## Matching a target Fermi velocity in CoNiSiGe (Pmm2) through the biaxial strain in the (010) plane

Here the goal is a Fermi velocity of 3.24 ×10⁵ m/s for CoNiSiGe (Pmm2), within 0.02 ×10⁵ m/s, and the setting to vary is biaxial strain in the (010) plane. All runs use PBEsol in VASP. Keep in mind that calculations could only be done for -2.4, -1.2, 0, +1.2 and +2.4 %.

Starting at 0 %, the result is 3.08 ×10⁵ m/s.

To see which way to go from a value that is too low, a second run at +1.2 % is needed. It gives 2.98 ×10⁵ m/s.

The last two results, joined by a straight line, hit the target at roughly −1.9 %. So next is −2.4 %, giving 3.25 ×10⁵ m/s.

With that, the target is met within tolerance and no further runs are needed.